## Finding the biaxial strain in the (111) plane that gives Si3SnC4 (P-43m) the wanted strain normal to the plane

The aim here is to find the biaxial strain in the (111) plane at which the strain normal to the plane of Si3SnC4 (P-43m) reaches 0.21 %, within 0.03 %. The calculations use PBE in GPAW 26.7.0. Calculations were possible only at -1, -0.5, +0.5 and +1 %.

Our first run is at +0.5 %, and it comes out at -0.14 %. The value so far is too low. Since a crystal that is stretched in a plane usually gets thinner across it, the next setting should lie on the side that corrects this, so we try -0.5 %, which gives 0.15 %. We are closer, but not there yet, so we continue in the same direction to -1 %, which gives 0.30 %. The search ends without a match. The target of 0.21 % falls between the results for the neighbouring settings -1 % and -0.5 %, but both miss it by more than the tolerance. Of the two, -0.5 % comes closest with 0.15 %, and a straight line between them meets the target at about -0.70 %.